The biaxial strain in the (100) plane at which LiLa2NiSb4 (P-4m2) attains a chosen density

Using the unnamed code with PBE, we looked for the biaxial strain in the (100) plane at which LiLa2NiSb4 (P-4m2) attains a density of 6.75 g/cm³, accepting results within 0.02 g/cm³. Runs are available at -2, -1, 0, +1 and +2 % and at no other settings.

At 0 %, the starting point, the result is 6.85 g/cm³. The value so far is too high. Since stretching a crystal usually lowers its density, the next run moved to +2 %, which gave 6.68 g/cm³. Following a straight line through the two most recent runs, we expect the target around +1.2 %. At +1 %, the nearest available setting, we obtain 6.76 g/cm³. This is within the tolerance of the target value, so the search ends here after three runs.